A survey of zinc-doped crystals that contain nitrogen for a prescribed substitution energy

To find a crystal with a substitution energy of 4.19 eV, within 0.10 eV, among 12 zinc-doped crystals that contain nitrogen, the candidates are calculated successively with PBE in VASP.

For each candidate, the change in volume per atom has been determined in earlier calculations. These values are collected below.

```
candidate   crystal structure                      defect  change in volume (%)
AlGaB2N4                 P3m1  Zn-doped, cell of 32 atoms                  -0.4
Al4GaInN6                P3m1  Zn-doped, cell of 36 atoms                   0.9
AlBN2                   P-4m2  Zn-doped, cell of 32 atoms                   0.4
GaIn3N4                 P-43m  Zn-doped, cell of 32 atoms                   0.4
In2PN                    P3m1  Zn-doped, cell of 36 atoms                  -1.6
Sc2Al2InN5               R-3m  Zn-doped, cell of 40 atoms                   0.9
GaAl3N4                Pmc2_1  Zn-doped, cell of 32 atoms                   1.1
ScGaInN3                 P3m1  Zn-doped, cell of 24 atoms                   0.4
Sc3InN4                  Pmmm  Zn-doped, cell of 32 atoms                  -1.2
AlB4PN4                   R3m  Zn-doped, cell of 40 atoms                   1.4
Al2PN                    P3m1  Zn-doped, cell of 36 atoms                   0.1
AlGaPN                   Pmm2  Zn-doped, cell of 32 atoms                  -0.2
```

Among zinc-doped crystals that contain nitrogen, a larger change in volume per atom has in earlier results mostly gone together with a higher substitution energy. The search draws on this tendency.

1. For Zn-doped In2PN, the first candidate, the calculation yields 0.61 eV.
2. To raise the result, the search moves to a larger change in volume per atom, selecting Zn-doped AlBN2 (0.4 %). The value obtained is 3.79 eV.
3. Since the value falls short of the target, the next candidate should have a larger change in volume per atom. The choice falls on Zn-doped Al4GaInN6 (0.9 %), which gives 4.22 eV.

The result matches the target of 4.19 eV, so this crystal is the one sought.